For NiCu (C2/m), we look for the thickness of a film with (001) faces at which the density of states near the Fermi level equals 1.137 states/eV per atom within a tolerance of 0.020 states/eV per atom. The answer is found by running LDA calculations in SIESTA at several settings. Structural relaxation was done in a separate, earlier step with PBEsol, and the values here were computed on the resulting structures. Because runs are possible only at 3.8, 7.7, 11.5 and 15.4 Å, any setting outside this list lies beyond what the data set can address.

The initial run is made at 7.7 Å and gives 1.256 states/eV per atom. Being too high, this first value calls for a second run to find the direction. At 3.8 Å the result is 1.869 states/eV per atom. The last change went the wrong way. A run on the other side, at 11.5 Å, returns 1.197 states/eV per atom. That step moved toward the target without reaching it. Going further in the same direction, the run at 15.4 Å gives 1.150 states/eV per atom. With this the search was complete, since the result is within the tolerance.